We seek the biaxial strain in the (001) plane at which Co2RhRu (Cmmm) has a density of 11.36 g/cm³ (tolerance 0.02 g/cm³). The density is calculated with PBEsol, using GPAW 26.7.0. The runs are restricted to -0.8, 0, +0.8 and +1.6 %, and no other settings are available.

A first calculation at +0.8 % yields 11.11 g/cm³. So far the result is too low, and stretching a crystal usually lowers its density. This points to 0 %, where we obtain 11.23 g/cm³. A straight line through the last two runs reaches the target at about −0.87 %. The nearest available setting is −0.8 %, which gives 11.35 g/cm³. The result agrees with the target of 11.36 g/cm³ within the tolerance, so no further runs are needed.

All the runs mentioned so far are given in the table below, in the order of calculation.

| strain (%) | density (g/cm³) |
|---|---|
| 0.8 | 11.11 |
| 0 | 11.23 |
| −0.8 | 11.35 |